Effect of pressure on the maximum zone-centre phonon frequency without LO shift of Ca2ZnCl2O2 (I4/mmm)

The pressure at which Ca2ZnCl2O2 (I4/mmm) attains a maximum zone-centre phonon frequency without LO shift of 642 cm⁻¹, within 7 cm⁻¹, is sought through calculations with PET-OMAD-S in UPET. The computed data cover only the settings 0, 5, 10 and 15 GPa.

The search starts at 0 GPa, with 599 cm⁻¹. A value below the target at the outermost setting leaves settings on one side only. The next, 10 GPa, yields 691 cm⁻¹. A linear estimate places the target at about 4.7 GPa. The run at the nearest setting, 5 GPa, yields 646 cm⁻¹. As this lies within the tolerance, no further runs are needed. The search took three runs.